We want to find the pressure at which VCl3 (R-3) has a lattice parameter a of 5.74 Å, to within 0.01 Å, using PBE+D3(BJ) calculations in VASP 6.6.1. Calculations are available only at the following settings: 0, 2, 4 and 6 GPa.

At 6 GPa, the first run gives 5.68 Å. With the result too low, we can rely on a simple physical fact: pressure usually shortens the lattice parameters. The setting that this suggests next is 2 GPa, and it gives 5.82 Å. The last two runs, joined by a straight line, suggest about 4.3 GPa. We therefore try 4 GPa, the nearest available setting, which gives 5.74 Å. The result lies within the tolerance of the target value, so no further runs are needed.